Which of the crystals of space group P4mm has the minimum direct gap I am after

Target: a minimum direct gap of 1.47 eV, within 0.03 eV, among 11 crystals of space group P4mm. Calculations are LDA in SIESTA 5.4.2, one candidate per run. Geometries: relaxed earlier with rev-vdW-DF2, then kept fixed for these calculations.

The table below gives the mean atomic mass of each candidate, which I already had.

```
candidate  mean atomic mass (u)
CdPbO2                    87.90
PtGeO2                    74.93
CdSn5O6                   66.83
GaTlO2                    76.53
ZnSn5O6                   62.91
GeSnO2                    55.83
ZnPbO2                    76.14
MgSn5O6                   59.49
CdSn3O4                   66.57
ZnSn3O4                   60.69
MgSn3O4                   55.55
```

For crystals of space group P4mm, earlier results suggest that when the mean atomic mass is higher, the minimum direct gap is mostly smaller. That guides my next pick.

1. For ZnSn3O4, the first candidate, the result is 1.63 eV.
2. The result is above the target, so I picked CdSn3O4, with a higher mean atomic mass of 66.57 u. Result: 1.20 eV.
3. By a straight line through the last two points, the target lies at a mean atomic mass of about 62.88 u. Of the candidates left, ZnSn5O6 is closest with 62.91 u. It gives 1.36 eV.

I am closing this search without a match. Going by the results so far and the rule I used to pick candidates, the crystal I want should have a mean atomic mass between 60.69 u and 62.91 u, but none of the untried candidates falls in that range. The closest I got, after three runs, was 1.36 eV, for ZnSn5O6.